Which of 10 crystals of space group I4/mmm had a density of 7.6 g/cm³, within 0.4 g/cm³? To find out, we calculated the density of one candidate at a time, using MACE-MPA-0 in MACE.

For every candidate, the mean atomic mass was known in advance. It is given in the table below.

```
candidate   mean atomic mass (u)
NiCuIr2                   126.67
Ti2Nb2CN3                  41.95
TiVGe                      57.15
Co4RuSi10                  41.18
NbSb5O6                    66.48
Ta2NbCo2Cu                106.04
SrMnSi2                    49.68
LaFe2As2                   80.09
Au8Pt                     196.76
HfTi3O8                    37.51
```

Among crystals of space group I4/mmm, a higher mean atomic mass had mostly gone together with a higher density in earlier results. This pattern helped us decide which candidate to try.

The first candidate was Co4RuSi10, and its density came out as 5.1 g/cm³. Since the value was too low, the next candidate needed a higher mean atomic mass. We took NbSb5O6 (66.48 u), which gave 6.6 g/cm³. The last two results defined a straight line, which met the target at a mean atomic mass of about 83.35 u. We chose LaFe2As2 (80.09 u) as the closest match and obtained 7.6 g/cm³. Its result fell within the tolerance of the target, and we ended the search after three runs.